At which pressure does the lattice parameter b of NbAlO4 (P2_1/c) reach 4.8586 Å, within 0.0040 Å? Calculations with PBEsol in Quantum ESPRESSO answer this. Calculations can only be carried out at the following settings: 0, 3, 6 and 9 GPa.

We start at 0 GPa. The result is 4.8680 Å. It is known that pressure usually shortens the lattice parameters. Since the value so far is too high, this points the search toward 6 GPa, and that setting gives 4.8290 Å.

With the target somewhere between the results at 0 GPa and 6 GPa, the next setting is 3 GPa, lying between them. This gives 4.8480 Å. No setting meets the target. The target of 4.8586 Å falls between the results for 0 GPa and 3 GPa, two neighbouring settings, yet both miss it by more than the tolerance. The nearest result comes from 0 GPa, at 4.8680 Å, and a straight line between the two gives roughly 1.4 GPa.